### Picking a crystal by its minimum direct gap from crystals of space group R3

The goal is a minimum direct gap of 2.765 eV, to within 0.080 eV, among 9 crystals of space group R3. Candidates are calculated one after another with PBE in SIESTA 5.4.2. The calculations use structures relaxed previously with PBEsol.

For all candidates, the mean atomic mass is known in advance:

| candidate | mean atomic mass (u) |
|---|---|
| AlBiO3 | 57 |
| ScAlO3 | 24 |
| Ga8AsP7 | 53 |
| YAlO3 | 33 |
| LiTaNbHO6 | 38 |
| In3BiO6 | 65 |
| YAl2GaO6 | 31 |
| Lu4Y2O9 | 68 |
| LaAlO3 | 43 |

Guide for the choice: in earlier results for crystals of space group R3, the minimum direct gap was mostly smaller where the mean atomic mass was higher. LiTaNbHO6 comes first and gives 3.214 eV. The value exceeds the target, so the next candidate has a higher mean atomic mass. LaAlO3, at 43 u, gives 4.193 eV. LaAlO3 gives a result further from the target than its mean atomic mass would suggest. The mean atomic mass is not all that counts, and the search goes on. Since that is too high, AlBiO3, with a higher mean atomic mass of 57 u, is next. Result: 2.746 eV. This crystal matches the target value 2.765 eV, so the search stops after three runs.